**Finding the pressure that gives SnO2 (rutile) a wanted density**

For SnO2 (rutile), the density is to be brought to 6.75 g/cm³, within 0.02 g/cm³, by choosing the pressure. Calculations with PBE in VASP 6.6.1 at different settings settle the question. Here the available settings are 0, 4, 8 and 12 GPa, and results exist for no others.

We begin at 0 GPa and obtain 6.61 g/cm³. As the value we have is too low, we use the fact that pressure raises the density to decide where to go next. This points to 4 GPa, for which the calculation gives 6.76 g/cm³.

This meets the target of 6.75 g/cm³ within the tolerance, which ends the search. An interpolation between the runs puts exactly 6.75 g/cm³ at roughly 3.73 GPa.